# Which biaxial strain in the (0001) plane gives ZnGeO3 (R3c) the volume per atom I wanted

To find the biaxial strain in the (0001) plane that brings the volume per atom of ZnGeO3 (R3c) to 9.738 Å³ (within 0.030 Å³), I ran a series of PBE+D3 calculations in CP2K. Runs are only possible at -2, -1, 0, +1 and +2 %, so I'll stick to those.

I started at +1 % and got 10.111 Å³. At this point the value is too high. Since stretching a crystal usually gives it more volume, I moved to 0 %, which gave 9.977 Å³. Fitting a straight line to the last two points puts the target near -1.8 %, so I ran the closest available setting, -2 %, and got 9.719 Å³. Since this is within the tolerance, I ended the search here.